**On the choice of share of Mo replaced by Zr that gives WMo3Se8 (Pmm2) a desired lattice parameter a**

This section follows a search for the share of Mo replaced by Zr that gives WMo3Se8 (Pmm2) a lattice parameter a of 3.459 Å, within 0.010 Å, the lattice parameter a being calculated with rev-vdW-DF2 in VASP. The calculations, however, can be carried out only at the settings 0, 33.3, 66.7 and 100 %, and the answer must therefore be sought among these values.

At 33.3 %, the starting point, the result is 3.381 Å.

This is too low, and since a single run does not show which way to go, a second run is made at 66.7 %. It gives 3.457 Å.

That is close enough to 3.459 Å, so no further run is needed.